Finding a crystal with a given formation energy among crystals that contain aluminium

Goal: a formation energy of −0.8451 eV/atom (tolerance 0.0400 eV/atom) among 9 crystals that contain aluminium. Method: LDA in Quantum ESPRESSO, one candidate per run.

For each candidate, the mean nearest-neighbour distance from earlier calculations is as follows.

| candidate | structure | mean nearest-neighbour distance (Å) |
|---|---|---|
| LaAl2 | cubic Laves | 2.99 |
| Al2CS | P3m1 | 2.02 |
| AlGa2In3N6 | P31m | 1.95 |
| ScAlIn2N4 | Cmmm | 2.16 |
| Al2W3Mo3 | R32 | 2.52 |
| Nb3Al | Fm-3m | 2.79 |
| GaAl3As4 | R3m | 2.44 |
| YAlO3 | cubic perovskite | 1.97 |
| Y2AlGa2InN6 | P1 | 1.97 |

Earlier results for crystals that contain aluminium show that those with a larger mean nearest-neighbour distance mostly have a higher formation energy. I use this to guide the choice.

I started with Y2AlGa2InN6 and obtained −1.1848 eV/atom.

The result is below the target. Next came ScAlIn2N4, with a larger mean nearest-neighbour distance of 2.16 Å, which gave −0.8526 eV/atom.

With this result inside the tolerance, I have found the crystal, after two runs.